# Screening films that contain strontium for a crystal with a given surface energy

We search among 11 films that contain strontium for a crystal with a surface energy of 0.95 J/m², within 0.02 J/m². We calculate the surface energy for one candidate at a time with MACE-MPA-0 in MACE. Earlier calculations provide the mean nearest-neighbour distance of each candidate, listed in the following table.

```
candidate        crystal structure   film  mean nearest-neighbour distance (Å)
SrAl4(100)                  I4/mmm  4.5 Å                                2.789
SrCaSn(010)                   Pnma  5.1 Å                                3.224
Sr2NiMoO6(100)                I4/m  5.6 Å                                1.973
Sr2ZrTiO6(100)                I4/m  8.4 Å                                2.070
Sr2CdPt2(100)                 Immm  9.1 Å                                2.847
SrZn2Sb2(11-20)              P-3m1  9.0 Å                                2.822
SrTiO3(100)                 I4/mcm  8.2 Å                                2.019
SrTe(110)                rock salt  7.1 Å                                3.300
SrS3(010)                     Aea2  4.0 Å                                2.315
Sr2HfSnO6(100)                I4/m  8.5 Å                                2.130
SrCu2Ge2(100)               I4/mmm  4.2 Å                                2.576
```

The choice of candidates follows a trend seen in earlier results for films that contain strontium. In these, a larger mean nearest-neighbour distance usually comes with a lower surface energy. We start with SrTe(110) and obtain a surface energy of 0.63 J/m². The result lies below the target, which points to SrAl4(100) with its smaller mean nearest-neighbour distance of 2.789 Å. It yields 0.85 J/m². A straight line through the last two results puts the target at a mean nearest-neighbour distance of about 2.557 Å. Of the remaining candidates, SrCu2Ge2(100) comes closest (2.576 Å) and gives 0.83 J/m². The rule of thumb fails for SrCu2Ge2(100), whose result lies further from the target. The mean nearest-neighbour distance alone thus does not determine the result, and we continue. A smaller mean nearest-neighbour distance should raise the result, so we calculate SrS3(010), with 2.315 Å, and find 0.30 J/m². Contrary to the rule of thumb, SrS3(010) takes the value further from the target. The mean nearest-neighbour distance evidently does not decide the outcome alone, and the search goes on. To bring the value up, we move to SrTiO3(100), which has a smaller mean nearest-neighbour distance (2.019 Å). Its result is 0.96 J/m². With this result inside the tolerance, the search identifies this crystal and concludes after five runs.